Finding the strain along [001] under uniaxial stress that gives VCrO4 (Cmmm) a chosen mean nearest-neighbour distance

We want to find the strain along [001] under uniaxial stress at which VCrO4 (Cmmm) has a mean nearest-neighbour distance of 1.9083 Å, give or take 0.0007 Å. To do so, we run calculations with PBE in VASP. The calculations can only be carried out at a fixed set of settings, namely -3, -2, -1 and 0 %.

At 0 %, the starting point, the result is 1.9156 Å. The value so far is too high. Since stretching a crystal usually moves its atoms apart, the next setting to try is -1 %, on the side this points to. It gives 1.9140 Å.

Still short of the target, we push on to -2 %. The run there yields 1.9081 Å. This result is within the tolerance, which brings the search to an end. The runs also allow an interpolated estimate: exactly 1.9083 Å at about -1.97 %.